The task is to find a crystal among 9 crystals of space group R-3m whose mean nearest-neighbour distance is 2.0159 Å. A deviation of 0.0400 Å is allowed. We calculate one candidate after another with PBEsol in VASP 6.6.1. We already have the mean atomic mass of each candidate. The table shows these values.

```
candidate   mean atomic mass (u)
Ni2PtSi4                   60.69
Sb4Te2Se                  117.32
Mg2AlIn3O8                 39.15
Al2HgSe2                   82.50
B6Bi                       39.12
MgO2                       18.77
Ta3W2C5                    97.06
Fe2Co3Pt3                 109.22
Nb2VB6                     33.51
```

Earlier data on crystals of space group R-3m help here. In these, the mean nearest-neighbour distance is mostly larger where the mean atomic mass is higher. This tells us which candidate to try. The first candidate is Ta3W2C5. Its mean nearest-neighbour distance comes out as 2.1916 Å. Too high. We move to a lower mean atomic mass and choose Al2HgSe2 (82.50 u). The result is 2.7012 Å. The result for Al2HgSe2 moved away from the target. This goes against the rule of thumb. So the mean atomic mass is not all that counts. We continue the search. We are above the target. Next is MgO2, with a lower mean atomic mass of 18.77 u. Its result is 1.6770 Å. Draw a straight line through the last two points. It meets the target at a mean atomic mass of about 39.86 u. We take Mg2AlIn3O8, with 39.15 u, which gives 2.0099 Å. This crystal meets the tolerance. The search ends after four runs.